Looking through crystals of three elements for a set value of band gap

Runs with HSE12s+SOC in the unnamed code are made on 10 crystals of three elements, one candidate at a time, to find one with a band gap of 5.391 eV to within 0.200 eV.

The table below gives the mean nearest-neighbour distance of every candidate, taken from earlier calculations.

<table>
<tr><th>candidate</th><th>structure</th><th>mean nearest-neighbour distance (Å)</th></tr>
<tr><td>In4NiPd</td><td>P4/mmm</td><td>2.69</td></tr>
<tr><td>MgAs2O6</td><td>C2/m</td><td>1.70</td></tr>
<tr><td>MgV2O6</td><td>C2/m</td><td>1.71</td></tr>
<tr><td>In4AuPd</td><td>P4/mmm</td><td>2.78</td></tr>
<tr><td>NbInO4</td><td>P2/c</td><td>1.94</td></tr>
<tr><td>Ta2AlRu3</td><td>P4/mmm</td><td>2.66</td></tr>
<tr><td>AlRu3Mo2</td><td>P4/mmm</td><td>2.61</td></tr>
<tr><td>AlRu3W2</td><td>P4/mmm</td><td>2.62</td></tr>
<tr><td>NbTlO4</td><td>P2/c</td><td>1.95</td></tr>
<tr><td>NbBiO4</td><td>P2/c</td><td>1.98</td></tr>
</table>

Among crystals of three elements, a larger mean nearest-neighbour distance has mostly gone with a smaller band gap in earlier results. The search uses this as a guide.

First up is Ta2AlRu3, which gives 0.000 eV. Too low. Moving to a smaller mean nearest-neighbour distance, we try MgAs2O6 (1.70 Å), which gives 5.298 eV. MgAs2O6 meets the target with 5.298 eV, after two runs in all.